Among 14 crystals that contain aluminium, the aim was to find one whose band gap is 4.2 eV, give or take 0.1 eV. Each candidate was calculated in turn with PBEsol, using ABINIT. For each candidate, the formation energy is known from earlier work, and I've listed it below.

| candidate | structure | formation energy (eV/atom) |
|---|---|---|
| Al4GaBN6 | P3m1 | -1.162 |
| Al2Ga3InP6 | Cm | -0.418 |
| Sc2AlIn3N6 | Pm | -0.769 |
| Al5As2P3 | R3m | -0.514 |
| Al2NiCu | R3m | -0.107 |
| Al4GaSb5 | Cm | -0.119 |
| Al3As2P | P3m1 | -0.477 |
| GaAlAs2 | Pmc2_1 | -0.364 |
| NbAlWC | P6_3mc | -0.333 |
| Sc2AlGaS6 | R3 | -1.356 |
| AlTlF4 | P4/mmm | -2.965 |
| Al2Ga2As3N | Amm2 | -0.282 |
| TiNbAl10 | P312 | -0.197 |
| Al2GaAs3 | Imm2 | -0.393 |

For crystals that contain aluminium, previous results suggest that where the formation energy is higher, the band gap is mostly smaller. I let that guide the search.

First up was Sc2AlIn3N6, at 1.7 eV. Being below the target, this pointed towards a lower formation energy, so I took AlTlF4 next, with a formation energy of -2.965 eV/atom, and got 4.2 eV. So this is the crystal in question, and the search ended after two runs.